### Search among crystals of three elements for a target maximum atomic spin moment

This section searches 8 crystals of three elements for a maximum atomic spin moment of 1.006 μB, within 0.040 μB. Each candidate is calculated in turn with PBEsol in CP2K. Atomic positions and cells were relaxed beforehand with PBE+D3(BJ).

The table shows the density of states near the Fermi level for each candidate. These values were obtained in earlier calculations.

```
candidate       DOS within 0.2 eV of the Fermi level (states/eV per atom)
VWSe4 (P-6m2)                                                        0.27
ReTeSe (P-6m2)                                                       0.90
VTeSe (P-6m2)                                                        0.64
TaMnS4 (P-6m2)                                                       0.68
NbFeS4 (P-6m2)                                                       0.90
ReTeS (P-6m2)                                                        0.81
VSeS (P6_3mc)                                                        0.45
TaFeS4 (P-6m2)                                                       0.88
```

Among crystals of three elements, a higher density of states near the Fermi level mostly goes with a smaller maximum atomic spin moment. The search uses this to pick candidates.

The first candidate is NbFeS4. Its maximum atomic spin moment comes out as 0.000 μB. The target is higher than this. A lower density of states near the Fermi level is needed. VSeS, with 0.45 states/eV per atom, yields 0.909 μB. This is below the target. The next crystal is VWSe4, whose density of states near the Fermi level of 0.27 states/eV per atom is lower. It gives 1.022 μB. The result matches the target of 1.006 μB within the tolerance. The search ends with this crystal.